The question here is which of 13 crystals that contain indium has a density of states near the Fermi level of 0.13 states/eV per atom, to within 0.03 states/eV per atom. We calculate the density of states near the Fermi level for one candidate at a time with RPBE in SIESTA. The crystal structures were relaxed beforehand with PBE. The following table lists the candidates together with their mean atomic mass, known beforehand.

```json
[
  {"candidate": "In2Co", "structure": "I4/mmm", "mean atomic mass (u)": 96},
  {"candidate": "In2Au", "structure": "I4/mmm", "mean atomic mass (u)": 142},
  {"candidate": "In2Ag", "structure": "I4/mmm", "mean atomic mass (u)": 113},
  {"candidate": "InNi3", "structure": "Cu3Au type", "mean atomic mass (u)": 73},
  {"candidate": "In2TeC", "structure": "R-3m", "mean atomic mass (u)": 92},
  {"candidate": "Mn2In2N3Cl3", "structure": "P-6m2", "mean atomic mass (u)": 49},
  {"candidate": "Al2In2S3O3", "structure": "R3", "mean atomic mass (u)": 43},
  {"candidate": "InB3N4", "structure": "P3m1", "mean atomic mass (u)": 25},
  {"candidate": "In2Ni", "structure": "I4/mmm", "mean atomic mass (u)": 96},
  {"candidate": "In2Cu", "structure": "I4/mmm", "mean atomic mass (u)": 98},
  {"candidate": "LiIn", "structure": "Fd-3m", "mean atomic mass (u)": 61},
  {"candidate": "In4Cu", "structure": "I4/mmm", "mean atomic mass (u)": 105},
  {"candidate": "InRh", "structure": "CsCl type", "mean atomic mass (u)": 109}
]
```

Among crystals that contain indium, a higher mean atomic mass has mostly gone with a higher density of states near the Fermi level in earlier results. We use this to choose the next candidate.

1. We start with In4Cu, which gives 0.39 states/eV per atom.
2. Too high, then, so we look for a lower mean atomic mass and pick InNi3 (73 u). The result is 0.99 states/eV per atom.
3. Contrary to the rule of thumb, InNi3 takes us further from the target. The mean atomic mass evidently does not decide everything, and we carry on. Since the value is too high, a crystal with a lower mean atomic mass comes next. That is InB3N4, at 25 u, and it yields 0.14 states/eV per atom.

That makes this the crystal we were after, and the search is complete.